### Picking a crystal with a set maximum atomic spin moment from crystals that contain carbon

Here the task is to pick, out of 8 crystals that contain carbon, one whose maximum atomic spin moment is 1.152 μB, within 0.060 μB. Each candidate is run separately with PW91 in FLEUR MaX-R8.1. Structures came from an earlier relaxation with PBE.

From earlier calculations, the density of states near the Fermi level of each candidate is already known:

```
candidate          DOS within 0.2 eV of the Fermi level (states/eV per atom)
CrInCN (P4/mmm)                                                        0.503
Cd2Co6CN (P4/mmm)                                                      1.026
Mn3ZnC (Pm-3m)                                                         0.649
Mn6Cd2CN (P4/mmm)                                                      0.737
Mn3InC (Pm-3m)                                                         1.102
Mn3SnC (Pm-3m)                                                         0.797
Ti2CrCN2 (P-3m1)                                                       0.300
Mn3AlC (Pm-3m)                                                         0.753
```

Going by earlier results for crystals that contain carbon, those with a higher density of states near the Fermi level mostly have a smaller maximum atomic spin moment. This guides which one to try.

First up is Mn3ZnC, which gives 2.215 μB.

That is too high, so a crystal with a higher density of states near the Fermi level comes next: Cd2Co6CN, whose density of states near the Fermi level is 1.026 states/eV per atom. It gives 1.111 μB.

With that, the search is over, since this crystal meets the target within tolerance.